## The maximum zone-centre phonon frequency without LO shift across elemental crystals and the search for a match

Using SevenNet-l3i5 in SevenNet 0.13.0, we went through 10 elemental crystals one candidate at a time, looking for one with a maximum zone-centre phonon frequency without LO shift of 217 cm⁻¹, within 7 cm⁻¹. The following table collects the mean nearest-neighbour distance for each candidate, as obtained in earlier calculations.

| candidate | structure | mean nearest-neighbour distance (Å) |
|---|---|---|
| Ga | Cmce | 2.5261 |
| Sb | R-3m | 2.9422 |
| Ge | P6_3/mmc | 2.4910 |
| Au | hcp | 2.9104 |
| Cu | hcp | 2.5528 |
| Sn | hcp | 3.3597 |
| Os | hcp | 2.6942 |
| Nb | hcp | 2.8548 |
| Si | diamond | 2.3671 |
| Ni | hcp | 2.4822 |

We are guided by earlier results for elemental crystals, in which a larger mean nearest-neighbour distance mostly came with a lower maximum zone-centre phonon frequency without LO shift.

1. We begin with Au, whose maximum zone-centre phonon frequency without LO shift comes out at 107 cm⁻¹.
2. Since the value is too low, the next candidate should have a smaller mean nearest-neighbour distance. We chose Ga, with 2.5261 Å, and found 182 cm⁻¹.
3. This is too low, so we turn to a crystal with a smaller mean nearest-neighbour distance: Si, whose mean nearest-neighbour distance is 2.3671 Å. It gives 428 cm⁻¹.
4. A straight line through the last two results puts the target at a mean nearest-neighbour distance of about 2.5035 Å. Of the candidates left, Ge comes nearest, with 2.4910 Å, and it gives 220 cm⁻¹.

This is within the tolerance of the target value, so this crystal is the one we were looking for, found after four runs.